Calculations with LAMMPS 22 Jul 2025, using rigid-ion Morse, are employed to determine the pressure at which the change in volume per atom of Mg2TiO4 (spinel) equals -4.17 % to within 0.20 %. Calculations are, however, available only at 2.5, 5, 7.5 and 10 GPa, so the answer must be drawn from these settings alone.

The calculation at 10 GPa returns -5.34 %. At the extreme setting tried first, the value came out too low. This leaves only the settings on one side of it, and of these 7.5 GPa is the next to be tried, yielding -4.16 %. The target of -4.17 % is thereby met to within the tolerance, and the search stops here.